We sought the crystal among 9 crystals of space group P4/nmm whose band gap is 0.263 eV, within 0.060 eV. The band gap was calculated for one candidate at a time with r2SCAN in GPAW 26.7.0. Earlier calculations provide the formation energy for every candidate. These values are given in the following table.

```
candidate,formation energy (eV/atom)
SrMnSbF,-2.06
NaAlSi,-0.15
CaCdPF,-1.94
BaMnSbF,-2.08
InAuBi,-0.13
KLaTiO4,-3.25
MnPbSbF,-1.02
NaPbSb,-0.22
CaMnSbF,-1.98
```

Among crystals of space group P4/nmm, a higher formation energy mostly goes with a smaller band gap, according to earlier results. We use this to guide the search. The first calculation, for InAuBi, gave 0.000 eV. To raise the result, the next candidate needed a lower formation energy. NaPbSb, with −0.22 eV/atom, gave 0.000 eV. The value was too low. The next candidate, MnPbSbF, has a lower formation energy of −1.02 eV/atom, and it gave 0.224 eV. It is therefore the crystal that was looked for. The search required three runs.